Which of 10 crystals that contain cadmium gives a volume per atom of 24.466 Å³? We accept results within 0.700 Å³. Calculations use PBEsol+D3 in SIESTA 5.4.2, one candidate at a time. We list the mean atomic mass of each candidate, which is already known.

```
candidate,structure,mean atomic mass (u)
Cd4Te3S,Pmm2,108.1
Cd2TeSe,Pmn2_1,107.8
MgCdSe2,I-42d,73.7
Zn3CdO4,Cm,46.6
CdZnS2,P3m1,60.5
MgCd5S6,P31m,64.9
Al2CdSe4,I-4,68.9
MgCdSe2,P3m1,73.7
HgCdTe2,Pmn2_1,142.1
CdSnO3,R-3,55.8
```

We pick candidates using earlier results for crystals that contain cadmium. In that group, mean atomic masses and volumes per atom mostly rise together.

1. For Zn3CdO4, the first candidate, we get 12.681 Å³.
2. Since the value is too low, we look for a higher mean atomic mass. Cd2TeSe has 107.8 u. It gives 30.300 Å³.
3. Above target. The next choice is MgCdSe2 (I-42d), with a lower mean atomic mass of 73.7 u. Its result is 26.931 Å³.
4. A straight line through the last two points hits the target near a mean atomic mass of 48.8 u. The best remaining match is CdSnO3, at 55.8 u. Its result is 13.054 Å³.
5. A linear estimate from the last two points suggests a mean atomic mass near 70.5 u. The closest remaining crystal is Al2CdSe4, at 68.9 u. The result is 24.918 Å³.

This crystal matches the target within the tolerance. The search is done.